At what pressure does the band gap of CdZnS2 (P-4m2) reach 2.64 eV within 0.01 eV? Runs with HSEsol in the unnamed code settle this. The calculations rest on structures relaxed earlier with PBEsol. Calculations are available only at 0, 1.5, 3 and 4.5 GPa, so the answer must be chosen from these settings.

Starting at 3 GPa gives 2.59 eV. The result lies below the target, but one run cannot tell which way the setting should move. A run at 0 GPa gives 2.47 eV. From a linear estimate based on the last two runs, the target should lie near 4.3 GPa. The run at 4.5 GPa, the nearest available setting, gives 2.64 eV. This meets the target of 2.64 eV within the tolerance, and no further runs are needed.